# Biaxial strain in the (001) plane required for a specified volume per atom in Ti3Ir2W3 (Pmm2)

Objective: find the biaxial strain in the (001) plane at which the volume per atom of Ti3Ir2W3 (Pmm2) reaches 15.0 Å³, within 0.1 Å³. Method: PBEsol calculations in VASP. Calculations can be carried out for -2.4, -1.2, 0, +1.2 and +2.4 % only, and at no other setting.

At 0 %, the first result is 15.2 Å³.

Status: too high. Because stretching a crystal usually gives it more volume, the search moves to -2.4 %, which yields 14.7 Å³.

By a linear estimate, the target lies at about -1.0 %. Running at the nearest available setting, -1.2 %, gives 14.9 Å³.

The result meets the target of 15.0 Å³ within tolerance. The search ends after three runs.